The task is to find which of 10 crystals that contain aluminium has a density of 6.628 g/cm³, within 0.100 g/cm³. Single-candidate runs with vdW-DF3-opt1 in Quantum ESPRESSO 7.5 are used. For all candidates the mean atomic mass is available in advance, as listed below.

```
candidate         mean atomic mass (u)
HfAl2Ru (F-43m)                     83
AlGa3Bi3N (Pmm2)                   110
AlAs (wurtzite)                     51
ZrAl2Ru (F-43m)                     62
AlAgTe2 (P3m1)                      98
Al3CoNi2 (P-3m1)                    43
AlNi (CsCl type)                    43
AlGa3Bi3P (Pmm2)                   112
LiAlTe2 (P3m1)                      72
AlAgSe2 (P-4m2)                     73
```

Earlier results for crystals that contain aluminium show that those with a higher mean atomic mass mostly have a higher density. This guides the choice of candidates.

1. First, LiAlTe2 is calculated, giving 4.576 g/cm³.
2. The value is below the target. The next candidate, AlGa3Bi3N, has a higher mean atomic mass (110 u) and gives 7.241 g/cm³.
3. From the last two results, a linear estimate places the target at a mean atomic mass of about 101 u. The candidate nearest to this is AlAgTe2, with a mean atomic mass of 98 u. It gives 6.087 g/cm³.

Search ended without a match. From the results obtained and the search rule, the wanted crystal should have a mean atomic mass between 98 u and 110 u. No untried candidate falls in this interval. Closest result: AlAgTe2, with 6.087 g/cm³.